### Screening crystals that contain lead for a given longitudinal speed of sound

Which of 13 crystals that contain lead has a longitudinal speed of sound of 3.279 km/s, within 0.200 km/s? We compute the longitudinal speed of sound one candidate at a time with PBEsol in Quantum ESPRESSO.

From earlier calculations, the candidates have the following volumes per atom:

| candidate | volume per atom (Å³) |
|---|---|
| BaPb3Te4 (Pm-3m) | 35.7 |
| Ba2SnPbO6 (Fm-3m) | 14.9 |
| SiGe2PbO8 (Cmmm) | 10.0 |
| CsPbBr3 (cubic perovskite) | 40.7 |
| BaPb3F8 (Pm-3m) | 17.6 |
| Pb2SeS (P-3m1) | 26.9 |
| Sc3PbC (Pm-3m) | 18.3 |
| Si2SnPbO8 (Cmmm) | 10.3 |
| PbS (rock salt) | 25.7 |
| BaPbSe2 (P4/mmm) | 32.0 |
| BaNb2PbO6 (Fm-3m) | 13.4 |
| Mg3PbS4 (Pm-3m) | 20.0 |
| Pb4Te3S (Pm-3m) | 31.6 |

The choice is guided by earlier results for crystals that contain lead: where the volume per atom is larger, the longitudinal speed of sound is mostly lower.

We start with BaPb3F8, which gives 3.833 km/s.

Above the target, hence Mg3PbS4 next, whose volume per atom of 20.0 Å³ is larger. Result: 5.478 km/s.

The result for Mg3PbS4 went against the expected trend, so factors besides the volume per atom matter. The search goes on. Since the value is too high, we pick BaPbSe2 with its larger volume per atom (32.0 Å³) and obtain 3.405 km/s.

This lies close enough to the target of 3.279 km/s, which makes this crystal the answer.